**Screening crystals of space group I-4m2 by bulk modulus**

We search 13 crystals of space group I-4m2 for one with a bulk modulus of 143 GPa, within 7 GPa. One candidate at a time is calculated with PET-OMAD-S in UPET 0.3.1.

Before choosing, we collect what is already known. Earlier calculations provide the mean nearest-neighbour distance for each candidate:

```
candidate  mean nearest-neighbour distance (Å)
Ga5BiSb4                                2.6572
Al3Sb2P                                 2.5342
TiWC                                    2.0526
Al2InAs2P                               2.4554
HfPtRuSi2                               2.4619
BeCd2Se3                                2.4522
InAg2IN2                                2.3293
ZrHfSi2O8                               1.7128
Be2CdS3                                 2.1810
W2Si3C5                                 1.9206
Mg2ZnTe3                                2.7156
In3As2P                                 2.5963
AlIn2SbP2                               2.5228
```

Earlier results for crystals of space group I-4m2 show that those with a larger mean nearest-neighbour distance mostly have a lower bulk modulus. This rule guides the choice of the next candidate.

The first calculation is for Al3Sb2P and gives 60 GPa. This is too low, so the next candidate should have a smaller mean nearest-neighbour distance. We take Be2CdS3, whose mean nearest-neighbour distance is 2.1810 Å. It gives 79 GPa. Too low. Following the rule of thumb, we pick W2Si3C5, with a smaller mean nearest-neighbour distance of 1.9206 Å. The result is 229 GPa. From the last two results, a straight line points to a mean nearest-neighbour distance near 2.0699 Å. TiWC is nearest among those left, with 2.0526 Å, and gives 208 GPa. The search ends here without a match. From the results so far and the rule that guided the search, the wanted crystal should have a mean nearest-neighbour distance between 2.0526 Å and 2.1810 Å. None of the untried candidates falls in that range. The closest result was that of Be2CdS3, at 79 GPa.